The aim is to find the pressure at which RbBr (rock salt) has a band gap of 4.421 eV, to within 0.030 eV. Each run uses PBEsol in VASP. Results can be obtained at 0, 1.5, 3 and 4.5 GPa, but not at intermediate settings.

A first calculation at 0 GPa yields 4.219 eV. A value too low at the extreme setting leaves settings on one side only. Of these, 3 GPa comes next. Its result is 4.586 eV. By a linear estimate from the two most recent runs, the target lies at about 1.7 GPa. At 1.5 GPa, the nearest available setting, the result is 4.425 eV. The result of 4.425 eV at 1.5 GPa lies within the tolerance. The search ends after three runs.

The table gives every run in order of execution.

| pressure (GPa) | band gap (eV) |
|---|---|
| 0 | 4.219 |
| 3 | 4.586 |
| 1.5 | 4.425 |